This section searches 17 films that contain tungsten for a surface energy of 3.00 J/m², with a tolerance of 0.09 J/m². The surface energy is calculated for each candidate in turn, with LDA in VASP. Earlier calculations provide the mean nearest-neighbour distance for all candidates, shown in the table.

```
candidate       crystal structure    film  mean nearest-neighbour distance (Å)
NbWO4(100)                   Cmmm  10.4 Å                                1.949
NbW(010)                     Cmmm   4.5 Å                                2.649
RuWN2(11-20)                 P3m1   8.5 Å                                1.947
AlCoW(0001)                P3_112   4.3 Å                                2.432
WP2(010)                   Cmc2_1  16.6 Å                                2.265
TiTaW2(010)                  Cmm2   6.8 Å                                2.682
W3Si4Ge2(110)                C2/m   7.6 Å                                2.522
W2MoSi5Ge(010)               Fmm2   6.8 Å                                2.521
W3Mo(010)                    Cmmm   8.9 Å                                2.654
NbW2CN2(11-20)              P-6m2   7.2 Å                                2.099
WMoSi4(100)                  C2/m  15.6 Å                                2.549
TaWMo(100)                   Fmm2   6.3 Å                                2.574
WSi2(110)                  I4/mmm   6.8 Å                                2.520
WMoN2(100)                   Pnnm   7.3 Å                                2.090
W2MoSi6(001)                 C222  13.1 Å                                2.494
AgW2(001)                    Fmmm  20.8 Å                                2.671
WN(11-20)                 WC type   8.5 Å                                2.112
```

The choice is guided by a trend seen in earlier results for films that contain tungsten: those with a larger mean nearest-neighbour distance mostly show a higher surface energy.

The first candidate is WN(11-20), with a surface energy of 2.21 J/m². Too low, so AlCoW(0001) is tried next, with a larger mean nearest-neighbour distance of 2.432 Å. Its result is 2.10 J/m². With AlCoW(0001), the value moved the wrong way despite the rule of thumb, showing that the mean nearest-neighbour distance alone does not decide the outcome. The search continues from here. Since the value is too low, the search turns to a larger mean nearest-neighbour distance, choosing TiTaW2(010) (2.682 Å). It gives 3.01 J/m². With this result the target is met, and the search among the crystals is complete.